Finding the pressure at which TaSi2 (P6_222) has the required volume per atom

For TaSi2 (P6_222), the pressure that gives a volume per atom of 14.31 Å³, within 0.02 Å³, is sought here with r2SCAN in the unnamed plane-wave code. The accessible settings are limited to -2, -1, 0, 0.3, 0.7, 1.5, 3, 5, 7.5 and 10 GPa, and no intermediate values can be run.

At 0 GPa, the first run gives 14.40 Å³. Physically, pressure lowers the volume per atom. The value so far being too high, the next run uses 3 GPa and produces 14.19 Å³. Drawing a straight line through the last two results points to about 1.29 GPa. At 1.5 GPa, the nearest setting available, the result is 14.30 Å³. This meets the target of 14.31 Å³ within the tolerance, and no further runs are needed after three runs.

All runs described above are listed below in the order in which they were made.

| pressure (GPa) | volume per atom (Å³) |
|---|---|
| 0 | 14.40 |
| 3 | 14.19 |
| 1.5 | 14.30 |